This section identifies a crystal among 11 crystals that contain arsenic whose band gap equals 1.566 eV within 0.080 eV. Each candidate is calculated in turn with TASK in GPAW. All calculations use structures that we first relax with r2SCAN.

The candidates and their known mean atomic mass are as follows.

```
candidate,mean atomic mass (u)
Al3AsP2 (Imm2),36.3
AlIn3As4 (P-43m),83.9
MgHgPb2As4 (I-4),117.4
Tl3AsS3 (R3m),112.0
Al3InAs2P2 (Pmm2),50.9
Ga2CdGeAs4 (I-42m),78.0
B2SbAs (P-4m2),54.6
In4Cu2AsPSe4 (C222),84.0
BAs (zinc blende),42.9
GaBAs2 (P-4m2),57.6
LuScAs2O8 (I-4m2),41.5
```

The choice of candidates follows a trend seen in earlier results for crystals that contain arsenic. In these, a higher mean atomic mass usually comes with a smaller band gap.

The search begins with B2SbAs, which yields 1.130 eV.

A lower mean atomic mass should raise the result, so we calculate BAs, with 42.9 u, and find 1.593 eV.

This makes it the crystal sought, and the search stops here.